We search for the share of Ga replaced by Al at which the volume per atom of GaAs (wurtzite) reaches 22.91 Å³ within 0.01 Å³, using PBEsol+D3 calculations in SIESTA 5.4.2. The available settings are limited to 0, 25, 50, 75 and 100 %.

At 50 %, the first calculation yields 22.87 Å³. The value falls short of the target. To find the direction, we run a second calculation at 100 %, which gives 22.94 Å³. From a straight line through the two most recent runs, the target lies at roughly 79 %. At 75 %, the closest available setting, we find 22.91 Å³. This lies within the tolerance of the target, and the search ends here.